Task: find the pressure at which GeC (P3m1) has a density of 6.13 g/cm³, within 0.03 g/cm³. The runs use PBEsol in GPAW 26.7.0. The choice of setting is limited to 0, 5, 10 and 20 GPa.

First run: 0 GPa. Result: 5.86 g/cm³. At this point the value is too low. The next setting follows from a known fact: pressure raises the density. So we take 5 GPa. This gives 6.01 g/cm³. A linear estimate from the last two runs gives about 9.0 GPa. The closest setting we can use is 10 GPa. The result is 6.14 g/cm³. This is within the tolerance of the target value. We stop here after three runs.